Identifying crystals of 5 elements with a target band gap

From a pool of 11 crystals of 5 elements, one candidate at a time is calculated with LDA in GPAW 26.7.0, with the goal of finding a band gap of 1.53 eV to within 0.20 eV. The crystal structures had previously been relaxed with PBEsol.

The table below lists the previously known mean atomic mass of each candidate.

| candidate | mean atomic mass (u) |
|---|---|
| ScZrHf2Si2Ge2 (Pm) | 87 |
| AlGaIn2Te2Se2 (C2) | 92 |
| K2BaMgP2O8 (P-3m1) | 31 |
| SiGeSn2Se4S4 (C2) | 65 |
| Cs2Mg2I3BrCl2 (Pm) | 85 |
| YTaSiGeO8 (I-4m2) | 42 |
| Mg2Ag4Ge2Te7S (P1) | 97 |
| BaNa2MgP2O8 (P-3m1) | 28 |
| Rb2BaMgP2O8 (P-3m1) | 37 |
| Mn2AlInCd2Cu2 (P4mm) | 75 |
| ZrTiSnPbO6 (Pmm2) | 56 |

In the case of crystals of 5 elements, earlier work shows that a higher mean atomic mass is largely associated with a smaller band gap, and the search is steered accordingly.

We begin with AlGaIn2Te2Se2, for which the band gap is 0.00 eV. With the value too low, a lower mean atomic mass is sought, and Mn2AlInCd2Cu2 (75 u) is selected. It returns 0.00 eV. The result is below the target, so ZrTiSnPbO6, with a lower mean atomic mass of 56 u, is calculated next and gives 1.47 eV. This crystal thus satisfies the target, and the search ends after three runs in total.